### Finding the strain along [001] under uniaxial stress that gives FeNi (P4/mmm) a set uniaxial stress

At which strain along [001] under uniaxial stress does FeNi (P4/mmm) reach a uniaxial stress of 1.10 GPa, within 0.20 GPa? SevenNet-0 calculations in SevenNet 0.13.0 answer this. Runs are possible only at -1.6, -0.8, +0.8 and +1.6 %.

At -1.6 %: -2.26 GPa. So far the value is too low, and more stretching needs more tensile stress. This points to -0.8 %, giving -1.13 GPa.

A straight line through the last two runs reaches the target near +0.78 %. The nearest available setting, +0.8 %, gives 1.17 GPa. This is within the tolerance of the target, so the search ends.

The table lists every run above in order of execution.

| strain (%) | uniaxial stress (GPa) |
|---|---|
| -1.6 | -2.26 |
| -0.8 | -1.13 |
| 0.8 | 1.17 |